# Picking, from crystals with the wurtzite structure, a crystal with a chosen band gap

Problem: which of 12 crystals with the wurtzite structure has a band gap of 4.2 eV, within 0.1 eV? The band gap is calculated for one candidate at a time with revTPSS in VASP 6.6.1. Earlier calculations give the following values of formation energy for the candidates.

| candidate | formation energy (eV/atom) |
|---|---|
| InSb | -0.0273 |
| CdS | -0.5687 |
| CdTe | -0.3583 |
| BAs | -0.0016 |
| InN | 0.1139 |
| SiC | -0.3649 |
| AlN | -1.4465 |
| GaN | -0.4946 |
| GeSn | 0.0312 |
| CuSe | 0.0194 |
| NbN | -0.6071 |
| SnC | 0.6807 |

Since earlier results for crystals with the wurtzite structure show that a higher formation energy mostly comes with a smaller band gap, the formation energy serves as a guide.

Starting with InN, the calculation gives a band gap of 0.0 eV.

To bring the value up, the next candidate has a lower formation energy: AlN (-1.4465 eV/atom). It returns 4.1 eV.

This is the crystal we were looking for, so the search ends.